Search over biaxial strain in the (110) plane for a target density of Au2Pb (cubic Laves)

This search looked for the biaxial strain in the (110) plane that brought the density of Au2Pb (cubic Laves) to 14.54 g/cm³, within 0.02 g/cm³, using SevenNet-0 calculations in SevenNet 0.13.0. The calculations could be set up only at the following settings: 0, +1.2, +2.4 and +3.6 %.

The first run, at 0 %, gave 14.94 g/cm³. The last value was too high. The next setting, +2.4 %, was taken from the side indicated by the fact that stretching a crystal usually lowers its density, and the run gave 14.70 g/cm³.

A linear estimate from the last two runs put the target at about +4.0 %, so the next run was at +3.6 %, the closest setting available. It gave 14.54 g/cm³. Since this lay within the tolerance, the search was complete.